**Finding the pressure that gives NaLaSn2O6 (Fm-3m) the wanted minimum direct gap**

Here we search for the pressure at which the minimum direct gap of NaLaSn2O6 (Fm-3m) equals 2.702 eV to within 0.040 eV, using r2SCAN in VASP 6.6.1. The workflow supports runs at 0, 2.5, 5 and 10 GPa and at no other settings.

Our first run is at 0 GPa and gives 2.498 eV. A first run at the outermost setting gave a value that was too low. The only way to go from there is toward the other end, so we tried 5 GPa next and got 2.880 eV. Following a straight line through the last two runs, the target falls at about 2.7 GPa. So the next run is at 2.5 GPa, the nearest available setting, giving 2.693 eV. This meets the target of 2.702 eV within the tolerance, so no further runs are needed.